Which of these 9 crystals that contain copper has a maximum zone-centre phonon frequency without LO shift of 177.16 cm⁻¹, within 10.00 cm⁻¹? I calculated the maximum zone-centre phonon frequency without LO shift one candidate at a time with PBEsol in the unnamed plane-wave code.

Known mean atomic mass for all candidates:

| candidate | structure | mean atomic mass (u) |
|---|---|---|
| Cu2SnO3 | Imm2 | 49.0 |
| GaCuSe2 | I-42d | 72.8 |
| TaCu2W | Heusler | 123.0 |
| CuSnP2 | I-42d | 61.1 |
| Rb2CuAuO2 | C2/m | 77.2 |
| VCu3 | Pmmn | 60.4 |
| In2CuAu | P-3m1 | 122.5 |
| Zr3Al3NiCu2 | P-62m | 60.0 |
| Al5FeCu4 | P4/mmm | 44.5 |

Among crystals that contain copper, a higher mean atomic mass has mostly gone with a lower maximum zone-centre phonon frequency without LO shift in earlier results, so the search uses that as a guide. Candidate 1 is GaCuSe2, with a maximum zone-centre phonon frequency without LO shift of 243.78 cm⁻¹. Too high. Going to a higher mean atomic mass, I picked Rb2CuAuO2 (77.2 u), which gives 606.32 cm⁻¹. Against the rule of thumb, Rb2CuAuO2 moved away from the target. Mean atomic mass is a guide, not the whole story. To bring the value down, we pick a crystal whose mean atomic mass is higher: TaCu2W, at 123.0 u. The result is 176.47 cm⁻¹. That is the one. Finished after three runs.